### Tuning the maximum zone-centre phonon frequency without LO shift of W2SeS3 (P3m1) through the pressure

The aim here is to find the pressure at which W2SeS3 (P3m1) has a maximum zone-centre phonon frequency without LO shift of 437.2 cm⁻¹, to within 0.8 cm⁻¹, using PBE+D3(BJ) in VASP 6.6.1. Runs can be carried out at 0, 1.5, 3 and 4.5 GPa but not in between or beyond these settings.

A first calculation at 0 GPa yields 430.4 cm⁻¹. Next came 1.5 GPa, which gave 434.8 cm⁻¹. It was chosen because the first run, made at the outermost setting, had produced a value that was too low, leaving only the settings on one side. A linear estimate from the last two results puts the target near 2.3 GPa. We therefore run at 3 GPa, the closest available setting, and obtain 439.0 cm⁻¹. No available setting works here. The neighbouring settings 1.5 GPa and 3 GPa bracket the target of 437.2 cm⁻¹, yet both miss it by more than the tolerance. The closest result comes from 3 GPa, at 439.0 cm⁻¹. Drawing a straight line between the two results puts the target at roughly 2.4 GPa.